Among 14 crystals that contain carbon, one is sought whose minimum optical phonon frequency equals 113.63 cm⁻¹ to within 4.00 cm⁻¹. Candidates are calculated in turn with PET-OMat-S, using UPET 0.3.1.

Previous calculations have established the bulk modulus of all candidates. The values are collected in the table that follows.

| candidate | structure | bulk modulus (GPa) |
|---|---|---|
| Hf5NbCN5 | P3m1 | 254.6 |
| Ti2MoCN2 | P3m1 | 268.4 |
| Hf2MoCN2 | Imm2 | 256.8 |
| Ta2WCN2 | Pm | 310.9 |
| PtSnPb4C4 | P3m1 | 79.4 |
| Ta2Nb2C3 | I4/mmm | 265.9 |
| Y3Ti3Al2C2 | P4mm | 94.9 |
| Fe6GeSnC2 | P4/mmm | 200.9 |
| Si2Ge3Sn2C | R3m | 59.6 |
| Ta4MoC5 | R-3m | 318.4 |
| GeSn3C2 | I-4m2 | 77.1 |
| ZrTaNbVC4 | R3m | 263.9 |
| Ta4NbCrC4 | C2/m | 243.0 |
| Nb3AlC2N2 | Cm | 244.9 |

Within crystals that contain carbon, earlier calculations show that a higher minimum optical phonon frequency mostly accompanies a higher bulk modulus. Candidates are chosen with this in mind.

Starting with PtSnPb4C4, one obtains a minimum optical phonon frequency of 24.65 cm⁻¹. Since the value is too low, Ta2WCN2 is calculated next, its bulk modulus (310.9 GPa) being higher. The result is 141.19 cm⁻¹. A straight line through the last two results places the target at a bulk modulus of about 256.2 GPa. Of the remaining candidates, Hf2MoCN2 comes nearest (256.8 GPa), and it gives 111.87 cm⁻¹. This crystal is the one sought, and the search concludes after three runs.